Among 10 films with (10-10) faces, I searched for one with a density of states near the Fermi level within 0.030 states/eV per atom of 0.628 states/eV per atom, calculating the candidates one at a time with PBE in GPAW 26.7.0. The table below lists the mean nearest-neighbour distance of each candidate, taken from earlier calculations.

```json
[
  {"candidate": "TaN(10-10)", "crystal structure": "NiAs type", "film": "7.6 Å", "mean nearest-neighbour distance (Å)": 2.18},
  {"candidate": "SiC(10-10)", "crystal structure": "NiAs type", "film": "12.4 Å", "mean nearest-neighbour distance (Å)": 2.01},
  {"candidate": "TiTa2C3(10-10)", "crystal structure": "P-3m1", "film": "10.9 Å", "mean nearest-neighbour distance (Å)": 2.09},
  {"candidate": "Ti3CN2(10-10)", "crystal structure": "P-3m1", "film": "7.9 Å", "mean nearest-neighbour distance (Å)": 1.99},
  {"candidate": "CoGe2(10-10)", "crystal structure": "CdI2 type", "film": "13.1 Å", "mean nearest-neighbour distance (Å)": 2.32},
  {"candidate": "HfTi2C3(10-10)", "crystal structure": "P-3m1", "film": "10.9 Å", "mean nearest-neighbour distance (Å)": 2.11},
  {"candidate": "BaCu(10-10)", "crystal structure": "P6_3/mmc", "film": "7.8 Å", "mean nearest-neighbour distance (Å)": 2.85},
  {"candidate": "ScHf3(10-10)", "crystal structure": "–", "film": "11 Å, Sc at the surface", "mean nearest-neighbour distance (Å)": 3.09},
  {"candidate": "Ti9Mo2(10-10)", "crystal structure": "–", "film": "14 Å, Mo at the surface", "mean nearest-neighbour distance (Å)": 2.59},
  {"candidate": "FeBC(10-10)", "crystal structure": "P6_3mc", "film": "4.7 Å", "mean nearest-neighbour distance (Å)": 1.69}
]
```

I relied on a trend seen in earlier results for films with (10-10) faces: where the mean nearest-neighbour distance is larger, the density of states near the Fermi level is mostly higher as well.

1. My first calculation was for FeBC(10-10). The result is 0.507 states/eV per atom.
2. Since the result is too low, the next candidate has a larger mean nearest-neighbour distance. I chose Ti3CN2(10-10) (1.99 Å), which gives 0.416 states/eV per atom.
3. The result for Ti3CN2(10-10) moved away from the target, against the rule of thumb, so the mean nearest-neighbour distance is not all that counts. I continue the search. Since the result is too low, the next candidate has a larger mean nearest-neighbour distance. I chose TaN(10-10) (2.18 Å), which gives 0.487 states/eV per atom.
4. A straight line through the last two results puts the target at a mean nearest-neighbour distance of about 2.56 Å. Of the remaining candidates, Ti9Mo2(10-10) comes closest (2.59 Å), and it gives 1.312 states/eV per atom.
5. A straight line through the last two results puts the target at a mean nearest-neighbour distance of about 2.25 Å. Of the remaining candidates, CoGe2(10-10) comes nearest, at 2.32 Å. It gives 0.610 states/eV per atom.

So this is the crystal that the search was meant to find, reached after five runs.